**Screening crystals that contain magnesium for a desired band gap**

The question considered here is which of 15 crystals that contain magnesium reaches a band gap of 6.42 eV to within 0.20 eV. Calculations in FLEUR with PBE address it, candidate by candidate. Prior to these calculations, the crystal structures were relaxed with LDA.

Values of the mean atomic mass, available beforehand for every candidate, are collected in the table below.

```
candidate	mean atomic mass (u)
Mg2PbBiBr3 (P4/mmm)	100.6
MgSiO3 (R-3)	20.1
MgBe2P2 (P-3m1)	20.9
LuMg3 (Cu3Au type)	62.0
MgO (rock salt)	20.2
Mg5SeS4 (I4/mmm)	32.9
MgCdSe2 (P3m1)	73.7
Mg3ZnO4 (R-3m)	25.3
MgPtPb (Imma)	142.2
MgTe (P6_3/mmc)	76.0
Mg5ZnO6 (P-3m1)	23.6
Mg4HgO5 (Immm)	37.8
MgAg2 (Immm)	80.0
Mg2SiGeO6 (R3)	24.5
Mg2Zn3CdSe6 (P31m)	69.2
```

Among crystals that contain magnesium, a higher mean atomic mass has generally been found to accompany a smaller band gap in earlier results. The selection of candidates is guided accordingly.

For LuMg3, the first crystal considered, the band gap comes out as 0.00 eV.

This value is too low, so a crystal with a lower mean atomic mass is considered next: MgSiO3, whose mean atomic mass is 20.1 u. It gives 6.44 eV.

The deviation from the target lies within the tolerance. This crystal is accordingly the one sought, found after two runs.